### The band gap of Ga2O3 (R-3) as a function of strain along [0001] under uniaxial stress

The question here: at what strain along [0001] under uniaxial stress does the band gap of Ga2O3 (R-3) reach 2.590 eV, within 0.008 eV? We answer it with PBE calculations in CP2K 2026.2. The structures used here had already been relaxed with PBEsol. Calculations can be done at -1.2, 0, +1.2 and +2.4 % and at no other settings.

We start at 0 % and get 2.715 eV. This lies above the target. To see which way the value moves, we run at −1.2 % as well and get 2.755 eV. The value moved away from the target, so the next run is at +2.4 %, in the opposite direction, giving 2.588 eV. This lands close enough to 2.590 eV, and we stop.